Screening crystals that contain cadmium for a chosen effective hole mass

Which of 9 crystals that contain cadmium has an effective hole mass of 0.30 mₑ, within 0.01 mₑ? The effective hole mass is computed one candidate at a time with PBEsol in Quantum ESPRESSO. Geometries come from an earlier relaxation with PBE. Earlier calculations give the minimum direct gap of each candidate:

```
candidate,structure,minimum direct gap (eV)
Zn2CdTeS2,Imm2,0.49
MgZnCdS3,P3m1,1.47
Zn4CdS5,R3m,1.36
Zn3Cd3Se5S,P3m1,0.52
Sc2CdS4,I-4,2.57
MgZn5Cd2S8,P3m1,1.47
MgCd3Se2S2,P3m1,0.85
BeCd2HgSe4,Pm,0.34
MgZn5Cd2Se8,P3m1,0.75
```

Among crystals that contain cadmium, those with a larger minimum direct gap have mostly had a larger effective hole mass in earlier results. That guides which candidate to try.

1. The first candidate is MgZnCdS3, with an effective hole mass of 0.49 mₑ.
2. Since the value is too high, the next candidate is MgCd3Se2S2, whose minimum direct gap is smaller (0.85 eV). Result: 0.33 mₑ.
3. Joining the last two results by a straight line, the target falls at a minimum direct gap of about 0.73 eV. Next is MgZn5Cd2Se8, at 0.75 eV: 0.32 mₑ.
4. Too high. A smaller minimum direct gap should help, so Zn3Cd3Se5S (0.52 eV) comes next and yields 0.24 mₑ.

The search stops here with no candidate found. Both the data so far and the guiding rule point to a minimum direct gap between 0.52 eV and 0.75 eV. No untried crystal has one in that range. The closest after four runs was the value for MgZn5Cd2Se8, 0.32 mₑ.